At which share of Pb replaced by Cd does the band gap of PbBr2 (single layer) equal 3.68 eV, within 0.06 eV? HSE06@PBE calculations in GPAW are used to answer this. Before the calculations, the structures were relaxed using r2SCAN. Runs are available at 0, 33.3, 66.7 and 100 % and at no intermediate or further settings.

The first run, at 66.7 %, gives 4.23 eV. This is too high. Since one run does not show which direction to go, a second run is made at 100 %. It gives 4.42 eV.

The last step went in the wrong direction, so the next run is at 33.3 %, on the other side. It gives 3.86 eV. Drawing a straight line through the last two points puts the target near 12 %. The run at 0 %, the nearest available setting, gives 3.54 eV. No available setting meets the target. The neighbouring settings 0 % and 33.3 % give results on either side of 3.68 eV, both outside the tolerance. 0 % comes closest with 3.54 eV, and linear interpolation places the target at about 15 %.

For reference, the runs described above are collected in the table below in the order in which they were made.

| share replaced (%) | band gap (eV) |
|---|---|
| 66.7 | 4.23 |
| 100 | 4.42 |
| 33.3 | 3.86 |
| 0 | 3.54 |